# Selecting from crystals that contain bismuth by their maximum zone-centre phonon frequencies without LO shift

This section searches 13 crystals that contain bismuth for one with a maximum zone-centre phonon frequency without LO shift of 825.9 cm⁻¹, to within 20.0 cm⁻¹. Candidates are calculated one at a time with rVV10 in the unnamed plane-wave code. Earlier calculations provide the mean nearest-neighbour distance of each candidate, and the table below summarises them.

```
candidate    structure  mean nearest-neighbour distance (Å)
Sr2Bi2Te5        P-3m1                                 3.22
Mg2Bi2Te5        P-3m1                                 2.98
GeBi2Sb2Te7      P-3m1                                 3.10
GeBi2Sb2S7        P3m1                                 2.76
SnBiBr            P3m1                                 3.18
Ba2NbBiO6         Pmm2                                 2.15
Tl4BiSb3        I4/mmm                                 3.36
Ge2Bi2Te5        P-3m1                                 3.03
BiSBr             Pnma                                 2.81
GeBiSbTe4          R3m                                 3.06
GeBiTe3          P-31m                                 2.73
GeBi2Sb2Se7       P3m1                                 2.90
TaSn2BiO6         Pmm2                                 2.08
```

For crystals that contain bismuth, it is known from earlier results that the mean nearest-neighbour distance and the maximum zone-centre phonon frequency without LO shift mostly move in opposite directions: those with a larger mean nearest-neighbour distance tend to have a lower maximum zone-centre phonon frequency without LO shift. This served as a guide in choosing. For GeBi2Sb2Te7, the first candidate, the maximum zone-centre phonon frequency without LO shift is 154.2 cm⁻¹. With the result too low, TaSn2BiO6 is chosen next for its smaller mean nearest-neighbour distance of 2.08 Å. It gives 812.4 cm⁻¹. This crystal is therefore the one that was sought, found after two runs.